# Searching among crystals of four elements for a given shear modulus

Among 15 crystals of four elements, we look for one whose shear modulus is 108 GPa, allowing 4 GPa. Each candidate's shear modulus is calculated in turn using r2SCAN in the unnamed code. The following table gives the volume per atom of every candidate, as found in earlier calculations.

```json
[
  {"candidate": "AlIn2AsP2", "structure": "Cm", "volume per atom (Å³)": 24.651},
  {"candidate": "Sc4AlInN6", "structure": "Cmmm", "volume per atom (Å³)": 11.163},
  {"candidate": "SiGe2Sn3N8", "structure": "Cm", "volume per atom (Å³)": 11.275},
  {"candidate": "GaIn2AsP2", "structure": "Cm", "volume per atom (Å³)": 24.640},
  {"candidate": "LiYRhSb", "structure": "F-43m", "volume per atom (Å³)": 18.137},
  {"candidate": "In6SbAsP4", "structure": "C222", "volume per atom (Å³)": 27.636},
  {"candidate": "AlCoCuRu", "structure": "P4mm", "volume per atom (Å³)": 12.255},
  {"candidate": "Al6SbAsP4", "structure": "C222", "volume per atom (Å³)": 22.239},
  {"candidate": "ZnAg2SnS4", "structure": "I-42m", "volume per atom (Å³)": 22.918},
  {"candidate": "Ga6SbAsP4", "structure": "C222", "volume per atom (Å³)": 21.947},
  {"candidate": "In2BAsP2", "structure": "Cm", "volume per atom (Å³)": 21.030},
  {"candidate": "In2Ag2S3O", "structure": "Pm", "volume per atom (Å³)": 20.340},
  {"candidate": "Cu2ZnSnS4", "structure": "I-42m", "volume per atom (Å³)": 19.812},
  {"candidate": "LiScRhSb", "structure": "F-43m", "volume per atom (Å³)": 16.440},
  {"candidate": "Ba2TiSnO6", "structure": "Fm-3m", "volume per atom (Å³)": 13.404}
]
```

Since earlier results for crystals of four elements show that a larger volume per atom mostly comes with a lower shear modulus, we choose the next candidate with this in mind. In2Ag2S3O is calculated first, and its shear modulus is 23 GPa. The value is too low. A smaller volume per atom should help, so we take Sc4AlInN6, whose volume per atom is 11.163 Å³, and obtain 152 GPa. On a straight line through the last two points, the target corresponds to a volume per atom of about 14.293 Å³. We therefore take Ba2TiSnO6, whose volume per atom of 13.404 Å³ is the closest left, and obtain 108 GPa. The search is thus finished after three runs, since this crystal is the one we set out to find.